Among 12 crystals of three elements, a crystal with an effective electron mass of 0.46 mₑ, within 0.02 mₑ, is sought. Each effective electron mass comes from a PBEsol calculation in VASP 6.6.1, done one candidate after another. Values of the band gap from earlier calculations are collected below for all candidates.

```
candidate  structure  band gap (eV)
Zn3TeSe2        P3m1            0.5
Cu4Br3Cl       P-43m            0.5
LiInS2          P3m1            0.6
Cs2PtC2        P-3m1            1.1
Y3AlO6            R3            4.6
GeSnSe4          I-4            1.1
Mg7ZnSe8        Cmmm            0.9
ScNbO4            Pc            2.7
ZnCd3Se8         R-3            0.5
BaSeS3        P2_1/m            0.8
Zn5Se2S3       I-4m2            1.6
Yb2SO         P4/mmm            1.9
```

Among crystals of three elements, a larger band gap has mostly gone with a larger effective electron mass in earlier results. The search uses this as a guide. First, LiInS2 is calculated, giving 0.17 mₑ. Since the result is too low, Yb2SO is chosen for its larger band gap (1.9 eV). It gives 0.31 mₑ. The last two results, joined by a straight line, suggest a band gap near 3.3 eV. Next is ScNbO4 (2.7 eV), the closest remaining, with 1.61 mₑ. The search ends without a match. Based on the results so far and the rule guiding the search, the wanted crystal should have a band gap between 1.9 eV and 2.7 eV, but none of the untried candidates falls in that range. The closest result was that of Yb2SO, at 0.31 mₑ.